Finding the pressure that gives CoRuSi4 (R-3m) a target lattice parameter a

The aim of this search is to find the pressure at which the lattice parameter a of CoRuSi4 (R-3m) reaches 3.714 Å, within 0.004 Å. Each run is a PBE calculation in VASP. No run can be made at settings other than 0, 3, 6 and 12 GPa.

The first run, at 0 GPa, gives 3.758 Å.

So far the value is too high. It is known that pressure usually shortens the lattice parameters, and this points to 6 GPa as the next setting. The run there returns 3.712 Å.

At 6 GPa the value is 3.712 Å, which is within the tolerance. The search is complete after two runs.

If the results are interpolated, the setting for exactly 3.714 Å comes out at about 5.74 GPa.